This part records a search among 12 crystals that contain barium for a density of 6.21 g/cm³, within 0.10 g/cm³. Each candidate was calculated on its own with PET-MAD-S 1.6 in UPET.

Here are the candidates with their mean atomic mass, which I had before the search.

```
candidate   structure  mean atomic mass (u)
BaAlS2F        P4/mmm                 49.49
BaCuTe2        P4/nmm                114.02
Ba2Zr2N3F3       P4mm                 55.61
Ba3Zr2S7       I4/mmm                 68.24
Ba2H3NO6        P-62m                 32.31
Ba2ZnGe2O7    P-42_1m                 49.77
Ba2Ag2BiAs      P-3m1                129.05
BaIn4          I4/mmm                119.32
BaSrTi2O6      P4/mmm                 41.67
BaSe        rock salt                108.15
BaCaZrHfO6       Pmmm                 54.31
BaZnF4           R-3m                 46.45
```

I chose candidates using a trend from earlier results for crystals that contain barium. Within this group, a higher mean atomic mass is mostly accompanied by a higher density.

The search began with Ba3Zr2S7, which gave a density of 4.21 g/cm³. Since the result was too low, the next candidate needed a higher mean atomic mass. I chose Ba2Ag2BiAs, with 129.05 u, and got 7.01 g/cm³. The last two results place the target at a mean atomic mass of about 111.68 u on a straight line. Nearest among the remaining crystals is BaCuTe2 (114.02 u), which gave 6.15 g/cm³. The value is close enough to 6.21 g/cm³, so this crystal is the one I wanted, found after three runs.